Using optB88-vdW in CP2K 2026.2, we searched among 9 crystals that contain phosphorus for one whose band gap is 0.98 eV, allowing a deviation of 0.05 eV, and calculated the candidates one by one. Below, each candidate appears with its mean atomic mass, which was available from the outset.

```
candidate         mean atomic mass (u)
BaLiP (P6_3/mmc)                 58.41
Al6GaAs6P (R3m)                  50.87
Al4Sb3P (P-43m)                  63.02
Al8AsP7 (R3)                     31.72
BaSrLi2P2 (Imm2)                 50.13
PdP2 (Pa-3)                      56.12
Y4AsPS3 (P-6m2)                  61.97
Cu3P (ReO3 type)                 55.40
Ga5SbAsP3 (P1)                   63.82
```

For crystals that contain phosphorus, previous results indicate that the band gap tends to be smaller where the mean atomic mass is higher, and the choice of the next candidate followed this trend.

The first candidate was Y4AsPS3, whose band gap came out as 0.00 eV. That was lower than wanted, so the search continued with BaSrLi2P2, which has a lower mean atomic mass at 50.13 u. Its result was 1.24 eV. From a linear estimate based on the last two results we expected the target near a mean atomic mass of 52.61 u, so we took Al6GaAs6P, the closest remaining candidate at 50.87 u, and obtained 1.32 eV. Against our expectation, Al6GaAs6P took us further from the target, which shows that the mean atomic mass is not the only factor involved. The search went on nonetheless. Since the value lay above the target, the next candidate was BaLiP, which has a higher mean atomic mass of 58.41 u, and its calculation returned 1.02 eV. The calculation for BaLiP gave 1.02 eV, which satisfies the target of 0.98 eV. In total the search took four runs.